# A search of crystals of space group R-3 for a given shear modulus

The target is a shear modulus of 78.68 GPa, within 2.00 GPa, among 13 crystals of space group R-3. Calculations with SevenNet-0+D3(BJ) in SevenNet were done for one candidate at a time. The table below lists the volume per atom of each candidate, taken from earlier calculations.

| candidate | volume per atom (Å³) |
|---|---|
| Sc4ZrTi2O12 | 11.33 |
| ScGaIn2O6 | 11.93 |
| La2AlGaO6 | 11.40 |
| Na2Sr6BiSbO12 | 15.03 |
| LiBiO3 | 12.48 |
| AlGaIn2O6 | 10.71 |
| KTaO3 | 15.27 |
| LiTa2CuO6 | 10.92 |
| La2YAlO6 | 13.12 |
| Lu4Ti3O12 | 10.94 |
| Li8GeO6 | 7.94 |
| La2LuAlO6 | 12.66 |
| Sc4Zr3O12 | 12.18 |

In earlier results for crystals of space group R-3, the volume per atom and the shear modulus mostly move in opposite directions, with a larger volume per atom going with a lower shear modulus, and this guided the choice.

The first candidate is Na2Sr6BiSbO12, and its shear modulus comes out as 48.90 GPa.

The value is below the target, so the next candidate has a smaller volume per atom. This is Sc4Zr3O12 (12.18 Å³), which gives 78.14 GPa.

This lies close enough to the target of 78.68 GPa, so the search ended with this crystal after two runs.